The task is to find, among 11 films with (11-20) faces that contain tin, the one with a surface energy of 0.57 J/m² within 0.06 J/m². Calculations with PET-MAD-S 1.6 in UPET treat the candidates one by one. Each candidate already has a calculated mean nearest-neighbour distance from earlier work, listed here:

| candidate | crystal structure | film | mean nearest-neighbour distance (Å) |
|---|---|---|---|
| Sn2PbS3(11-20) | P-3m1 | 4.1 Å | 2.631 |
| Si3Ge3Sn2C2(11-20) | R3m | 7.5 Å | 2.134 |
| Li2SnN2(11-20) | P-3m1 | 8.1 Å | 2.055 |
| GeSn2C(11-20) | P3m1 | 3.9 Å | 2.221 |
| SnPb2TeS2(11-20) | P3m1 | 6.5 Å | 2.703 |
| Si2GeSnC2(11-20) | P3m1 | 5.2 Å | 1.946 |
| La2Au2SnAs(11-20) | P-6m2 | 4.7 Å | 2.826 |
| CdSnPbTe3(11-20) | P3m1 | 8.8 Å | 2.917 |
| GeSnTeS(11-20) | R3m | 8.3 Å | 2.604 |
| ZnSnO3(11-20) | R3c | 8.0 Å | 1.969 |
| Si3SnC4(11-20) | P3m1 | 8.0 Å | 1.865 |

For films with (11-20) faces that contain tin, earlier results link a larger mean nearest-neighbour distance to a lower surface energy in most cases. The choice of the next candidate follows this trend.

The first candidate is Sn2PbS3(11-20). Its surface energy is 0.13 J/m². That is too low, so the next candidate has a smaller mean nearest-neighbour distance: GeSn2C(11-20), with a mean nearest-neighbour distance of 2.221 Å. It gives 0.46 J/m². A linear estimate from the last two results places the target near a mean nearest-neighbour distance of 2.084 Å. The closest candidate left is Li2SnN2(11-20), at 2.055 Å, which yields 1.57 J/m². By a linear estimate, the target corresponds to a mean nearest-neighbour distance of about 2.205 Å. Of the candidates left, Si3Ge3Sn2C2(11-20) with 2.134 Å comes closest and returns 0.67 J/m². The search ends without a match. The results so far and the rule that guides the search place the wanted crystal at a mean nearest-neighbour distance between 2.134 Å and 2.221 Å, but no untried candidate falls in that range. The closest result belongs to Si3Ge3Sn2C2(11-20), at 0.67 J/m².